# A worked search: the Debye temperature of crystals of space group Amm2

Which of 12 crystals of space group Amm2 had a Debye temperature of 557.7 K, within 10.0 K? To find out, we calculated the Debye temperature of one candidate at a time, using rigid-ion Morse in LAMMPS.

The following table shows the mean nearest-neighbour distance for each candidate, taken from earlier calculations.

| candidate | mean nearest-neighbour distance (Å) |
|---|---|
| BaCaZr2O6 | 2.2048 |
| Ba3SrZr2O8 | 2.2486 |
| Ba3SrSn2O8 | 2.2242 |
| MgTiGeO5 | 1.8554 |
| Li8TiGeO8 | 1.8598 |
| BaCaSn2O6 | 2.1732 |
| MgGeSnO5 | 1.9099 |
| MgZnGe4O10 | 1.8237 |
| Li8SiGeO8 | 1.8089 |
| ZrTiAl4O10 | 1.8348 |
| ZnSiO3 | 1.6803 |
| MgZnSn4O10 | 1.9925 |

We used a trend seen in earlier results for crystals of space group Amm2: those with a larger mean nearest-neighbour distance mostly had a lower Debye temperature. This guided which candidate we picked.

Our first calculation was for MgZnSn4O10, which gave 493.7 K.

Too low. We moved to a crystal with a smaller mean nearest-neighbour distance and chose MgTiGeO5, at 1.8554 Å. Its result was 655.1 K.

We drew a straight line through the last two results. It reached the target at a mean nearest-neighbour distance of about 1.9381 Å, so we took MgGeSnO5, the closest remaining candidate at 1.9099 Å. It gave 559.8 K.

Its result fell within the tolerance of the target, and we ended the search after three runs.